# Search over biaxial strain in the (110) plane for a target volume per atom of SiGe (zinc blende)

At which biaxial strain in the (110) plane does the volume per atom of SiGe (zinc blende) come to 22.678 Å³, to within 0.060 Å³? Calculations with PBEsol in GPAW 26.7.0 are used to find out. Runs are limited to 0, +1.2, +2.4 and +3.6 %.

A first calculation at 0 % yields 21.451 Å³. Given that the present value is too low and that stretching a crystal usually gives it more volume, the appropriate next setting is +1.2 %. It gives 21.848 Å³. A linear estimate from the last two points puts the target near +3.7 %. The run at +3.6 %, the closest available setting, gives 22.692 Å³. This is within the tolerance, and the search ends.